## Control of density in Y3BiSe2O4 (Amm2) by biaxial strain in the (010) plane

For Y3BiSe2O4 (Amm2), the biaxial strain in the (010) plane is sought at which the density equals 6.53 g/cm³ to within 0.01 g/cm³. Each run uses r2SCAN+rVV10 in VASP 6.6.1. Calculations are available only at -1, -0.5, 0, +0.5 and +1 %.

The first run, at 0 %, gives 6.58 g/cm³. So far the value is too high. The next setting, +0.5 %, is chosen on the side indicated by the fact that stretching a crystal usually lowers its density, and it gives 6.53 g/cm³. With this result inside the tolerance, the search is complete after two runs.